Among crystals of space group P3m1 that contain sulfur, a crystal with the right effective hole mass

This search aims to find which of 12 crystals of space group P3m1 that contain sulfur reaches an effective hole mass of 0.39 mₑ, to within 0.01 mₑ. The calculations use LDA in CP2K, one crystal after another.

Each candidate's minimum direct gap has been calculated before, and those values are collected below.

```
candidate   minimum direct gap (eV)
ZnHgS2                         0.33
Zn2Sn2SeS3                     1.14
Ga3InSe3S                      0.48
Zn6Te2Se3S                     0.33
Mg5HgS6                        1.23
Ga8Se7S                        0.74
Al4TeSe2S                      1.33
Al8Se7S                        1.97
SiSeS                          1.41
Zn5HgS6                        0.91
Cd5HgS6                        0.48
ZrSnSe2S2                      1.13
```

Past results for crystals of space group P3m1 that contain sulfur suggest that a larger minimum direct gap mostly comes with a larger effective hole mass. The search leans on that tendency when picking candidates. To start with, Ga3InSe3S is calculated and gives 0.17 mₑ. Being too low, the result points towards a larger minimum direct gap, so Al4TeSe2S is tried next. Its minimum direct gap is 1.33 eV, and it yields 0.30 mₑ. Joining the last two results with a straight line points to a minimum direct gap of about 1.92 eV. Among those still untried, Al8Se7S (1.97 eV) is nearest, and its result is 0.40 mₑ. That falls inside the tolerance, so this is the crystal the search set out to find.